This page records a search among 11 crystals that contain antimony for a band gap of 0.673 eV (tolerance 0.050 eV). Each candidate was calculated individually with PBE as implemented in CP2K. The crystal structures used here had previously been relaxed with PBEsol. The known mean atomic masses of the candidates are as follows.

| candidate | structure | mean atomic mass (u) |
|---|---|---|
| Ni3Sn2Sb2 | Cm | 93.86 |
| Al2Ga3Sb4P | Imm2 | 78.11 |
| Hf6NiSb2 | P-62m | 152.57 |
| CsSbO2 | C2/c | 71.67 |
| Al2SbP | R3m | 51.67 |
| CrSb2 | Pnn2 | 98.51 |
| Al10Sb3As2P5 | Pm | 46.99 |
| Au2Sb | P4/nmm | 171.90 |
| AgSbS2 | R-3 | 73.44 |
| Ga3Sb2N | P3m1 | 77.78 |
| Ir2SbAsS2 | P2_1 | 107.54 |

Among crystals that contain antimony, a higher mean atomic mass has in earlier results mostly gone together with a smaller band gap, and the search makes use of this. For Ga3Sb2N, the first candidate, the calculated band gap is 0.000 eV. The next candidate is Al2SbP, selected for its lower mean atomic mass of 51.67 u, since the previous value was too low. Its result is 0.365 eV. To raise the result, a candidate with a lower mean atomic mass is needed. Al10Sb3As2P5, at 46.99 u, gives 0.704 eV. The result for Al10Sb3As2P5, 0.704 eV, lies within the tolerance, which ends the search after three runs.